## Search among crystals that contain aluminium for a given effective hole mass

Target: an effective hole mass of 1.7 mₑ, within 0.1 mₑ, among 11 crystals that contain aluminium. Each candidate is calculated in turn with PBEsol in CP2K 2026.2. All structures had been relaxed with r2SCAN before these calculations. Earlier calculations give the band gap of each candidate, listed below.

```
candidate      structure  band gap (eV)
ZrAl2PbO6          I-42m            1.8
LaAl2BiO6          P-3m1            2.1
LaAl2BiO6            R32            2.5
Al3In2P5             R3m            1.0
AlAuSeS       I2_12_12_1            0.7
NbAlO4             I-4m2            1.7
YScAl2O6           P-3m1            3.9
Y2Sc3Al2InN8        Pmm2            0.6
AlGaIn3P5            R3m            0.7
AlGa2In2P5            Cm            1.2
Al5B2As7             R3m            0.4
```

Earlier results for crystals that contain aluminium show that those with a larger band gap mostly have a larger effective hole mass, which guides the choice.

We start with Al3In2P5, which gives 0.3 mₑ. The result is too low. Next is LaAl2BiO6 (R32), whose band gap is larger (2.5 eV), giving 1.7 mₑ. This lies within tolerance, so this crystal is the one sought.